Using PBEsol in ABINIT, the minimum direct gap of 11 crystals that contain germanium is calculated one candidate at a time until one lies within 0.10 eV of 3.51 eV. The structures used here had been relaxed with PBE in a previous step. The following table lists the mean atomic mass of each candidate, which is already available.

| candidate | structure | mean atomic mass (u) |
|---|---|---|
| Si3GeO8 | P2/m | 24 |
| GeO2 | P3_221 | 35 |
| GeO2 | rutile | 35 |
| TiGe | zinc blende | 60 |
| SiGe2SnO8 | Cmm2 | 35 |
| Ge3SnO8 | C2/m | 39 |
| Li4SiGeS6 | Cm | 27 |
| SiGe | Cm | 50 |
| In6PtGe2O9 | Fm-3m | 65 |
| Si4GePbN8 | Pm | 36 |
| MgCdGe2O6 | R3 | 38 |

The choice is guided by earlier results for crystals that contain germanium, in which a higher mean atomic mass mostly coincides with a smaller minimum direct gap. A first calculation for GeO2 (P3_221) gives 3.24 eV. The value is too low, so we turn to Li4SiGeS6, whose mean atomic mass is lower at 27 u. Its result is 2.38 eV. Contrary to the rule of thumb, Li4SiGeS6 lies further from the target. The mean atomic mass alone does not decide the result, and the search goes on. Being below the target, this calls for a lower mean atomic mass. Si3GeO8, at 24 u, gives 3.48 eV. This result lies within the tolerance, so this crystal is the one looked for.